Among 10 crystals that contain aluminium, I looked for one with a Debye temperature of 267 K (within 10 K), calculating the candidates one after another with PET-OMat-S+D3(BJ) in UPET.

Earlier calculations already give the mean nearest-neighbour distance for every candidate, as listed here:

| candidate | structure | mean nearest-neighbour distance (Å) |
|---|---|---|
| AlGa4InN6 | R3 | 1.9429 |
| AlBN2 | P3m1 | 1.6405 |
| YAlIn2N4 | P1 | 2.0134 |
| Al2Ga4As3P3 | P3m1 | 2.3961 |
| MgZn2Al3Sb3Te3 | Cm | 2.6509 |
| AlP | R-3m | 2.2937 |
| Al4AsP3 | Amm2 | 2.3714 |
| Sr2AlIn3S8 | Pm | 2.4671 |
| Al2InAsP2 | I-4m2 | 2.4167 |
| AlIn3N4 | P-43m | 2.0110 |

For crystals that contain aluminium, earlier results show that the Debye temperature is mostly lower where the mean nearest-neighbour distance is larger, so the search follows that trend.

For the first candidate, MgZn2Al3Sb3Te3, the calculated Debye temperature is 241 K. The value falls short, so the next choice is Sr2AlIn3S8, whose mean nearest-neighbour distance of 2.4671 Å is smaller. Its result is 265 K. This is the one we were after, which ends the search after two runs.